## Finding the biaxial strain in the (001) plane that gives ZrHf2TiO8 (C222) its desired mean nearest-neighbour distance

The aim here is to find the biaxial strain in the (001) plane at which ZrHf2TiO8 (C222) attains a mean nearest-neighbour distance of 2.0167 Å, to within 0.0005 Å. The answer comes from calculations with PET-OMat-S+D3(BJ), run in UPET. Within this study, a crystal can be computed at 0, +1.5, +3 and +4.5 % only.

A first calculation at 0 % yields 2.0105 Å. It is well established that stretching a crystal usually moves its atoms apart. As the current result was too low, the setting +1.5 % was the sensible next choice, and it returned 2.0135 Å.

A straight line through the previous two results meets the target at approximately +3.1 %. Running at the nearest available setting, +3 %, gives 2.0170 Å. The result falls within the tolerance, which concludes the search.